At which biaxial strain in the (001) plane does the minimum optical phonon frequency of CoSi2 (fluorite) come to 321.90 cm⁻¹, within 1.00 cm⁻¹? This was determined from r2SCAN calculations in VASP 6.6.1. Within this study, runs can be made at -3, -2, -1 and 0 % and at no other setting.

We started at 0 %, which gives 339.27 cm⁻¹. -1 % was tried next, because the first run, made at the end of the range of settings, gave a value that was too high and left candidates on one side only. It gave 329.56 cm⁻¹. A straight line through the last two runs reaches the target at about -1.8 %. The nearest available setting, -2 %, gives 321.51 cm⁻¹. This lies within the tolerance, and the search for 321.90 cm⁻¹ ended after three runs.